The search ran over 9 crystals that contain zinc, looking for a band gap of 1.342 eV within 0.200 eV. Candidates were calculated one after another with HSE06@PBE in GPAW 26.7.0. The structures we used had already been relaxed with PBEsol, a different method from the one used here.

The mean atomic mass of every candidate was already known and was listed as follows.

\begin{tabular}{lrr}
\hline
candidate & structure & mean atomic mass (u) \\
\hline
MgZn3Se4 & P3m1 & 67.04 \\
Mg3ZnSi2O8 & P-3m1 & 23.03 \\
Mg4ZnSnO6 & P2/m & 31.44 \\
MgZn7S8 & Pm & 46.15 \\
ZnCdW2O8 & P2 & 56.12 \\
Zn4Cd8Te4Se3S5 & P1 & 86.18 \\
ZnGeAsP & I2\_12\_12\_1 & 60.98 \\
Rb2BaZnF6 & P4/mmm & 48.76 \\
KZnAs & P6\_3/mmc & 59.80 \\
\hline
\end{tabular}

Earlier results for crystals that contain zinc showed that those with a higher mean atomic mass mostly had a smaller band gap. We used that to guide the choice. We started with ZnGeAsP, which gave 1.600 eV. With the result above the target, we chose MgZn3Se4, which had a higher mean atomic mass at 67.04 u, and got 2.519 eV. For MgZn3Se4 the value went the wrong way, which showed that mean atomic mass did not tell the whole story. The search continued. Since the result was above the target, we moved to a higher mean atomic mass and took Zn4Cd8Te4Se3S5 (86.18 u), which gave 1.523 eV. So this crystal was the one, and the search ended.